## Target volume per atom of TiNbAl6 (C2/m): scan over biaxial strain in the (100) plane

The task was to find the biaxial strain in the (100) plane at which the volume per atom of TiNbAl6 (C2/m) reached 15.27 Å³, within 0.06 Å³. This was answered with calculations using PET-MAD-S 1.6 in UPET. Only the settings -3.6, -2.4, -1.2 and 0 % were accessible to the calculations.

Starting at -1.2 %, the calculation returned 15.39 Å³. The value at that point was too high. Since stretching a crystal usually gives it more volume, the next run used -2.4 %, which gave 15.09 Å³. The results for -2.4 % and -1.2 % lay on opposite sides of 15.27 Å³, and these two settings are next to each other in the list, so no further setting was left to try. Neither result was within the tolerance. The closest was -1.2 %, giving 15.39 Å³, and a straight-line estimate between them came to about -1.7 %.